This entry searches for the share of O replaced by S at which BeO (P4_2/mnm) has a refractive index at 193 nm of 2.8, within 0.1. All runs use PBEsol in VASP 6.6.1. Runs are available only at 0, 25, 87.5 and 100 %.

The search starts at 100 %. The result is 3.8.

The first run used the setting at the end of the range, and its value was too high. Only settings on one side remain. The next run uses 25 % and gives 2.8. That is close enough to 2.8. Search done after two runs.